Finding the pressure for a target Fermi velocity in InCuO2 (P4mm)

We look for the pressure at which InCuO2 (P4mm) has a Fermi velocity of 5.59 ×10⁵ m/s. A deviation of up to 0.07 ×10⁵ m/s is accepted. The calculations use PBE in FLEUR MaX-R8.1. Runs can be carried out at 0, 4, 8, 12 and 16 GPa and at no other settings.

At 0 GPa, the first run gives 4.89 ×10⁵ m/s. The first run was made at a setting at one end of the range, and its value was too low, so only settings on one side remain. The next run therefore uses 8 GPa, which gives 6.03 ×10⁵ m/s. A straight line through the last two runs reaches the target at about 4.9 GPa. The nearest available setting is 4 GPa. It gives 5.63 ×10⁵ m/s. The result lies within the tolerance. The search took three runs in total.